Calculations with PBE in SIESTA 5.4.2 are used to search 10 crystals of the Cu3Au type that contain platinum. The target is a Fermi velocity of 2.71 ×10⁵ m/s, with a tolerance of 0.06 ×10⁵ m/s. One candidate is calculated at a time. Each structure had first been relaxed with a different method, PBEsol.

Below, the candidates appear with their known mean atomic mass.

| candidate | mean atomic mass (u) |
|---|---|
| ZnPt3 | 162.66 |
| ScPt3 | 157.55 |
| Fe3Pt | 90.65 |
| YPt3 | 168.54 |
| InPt3 | 175.01 |
| Pt3Sn | 175.99 |
| AlPt3 | 153.06 |
| Ni3Pt | 92.79 |
| VPt3 | 159.05 |
| FePt3 | 160.27 |

We draw on earlier results for crystals of the Cu3Au type that contain platinum. In these, a higher mean atomic mass usually comes with a higher Fermi velocity. The search is guided accordingly.

The first candidate is YPt3. Its Fermi velocity comes out as 4.07 ×10⁵ m/s. Too high. We move to a lower mean atomic mass and select Ni3Pt, with 92.79 u. There the value is 2.66 ×10⁵ m/s. This meets the target. The value for Ni3Pt is 2.66 ×10⁵ m/s, close enough to 2.71 ×10⁵ m/s. The search took two runs.